The aim is to identify which of 12 crystals of space group C2/c has a formation energy of -0.85 eV/atom, to within 0.10 eV/atom. The formation energy is calculated with r2SCAN in the unnamed code, one candidate at a time. Values of the mean nearest-neighbour distance, obtained in earlier calculations, are available for all candidates and are given below.

| candidate | mean nearest-neighbour distance (Å) |
|---|---|
| ScGaInN3 | 2.16 |
| BaTiS4 | 2.33 |
| NaLiNb2O6 | 1.96 |
| LiNbO3 | 1.94 |
| ScBiS2 | 2.61 |
| LaTaO4 | 1.98 |
| TiSiGe | 2.57 |
| AuSb4 | 2.81 |
| Sc2GeO5 | 1.87 |
| LaNbO4 | 1.97 |
| YScGaN3 | 2.18 |
| Nb2S5 | 2.28 |

As earlier results for crystals of space group C2/c show, those with a larger mean nearest-neighbour distance mostly have a higher formation energy as well, and this relationship informs the order in which candidates are examined.

For LiNbO3, the first crystal considered, the formation energy comes out as -2.74 eV/atom. To raise the result, a candidate with a larger mean nearest-neighbour distance is selected, namely Nb2S5 (2.28 Å). It yields -0.90 eV/atom. The result matches the target of -0.85 eV/atom within the tolerance, so this crystal is identified as the one sought.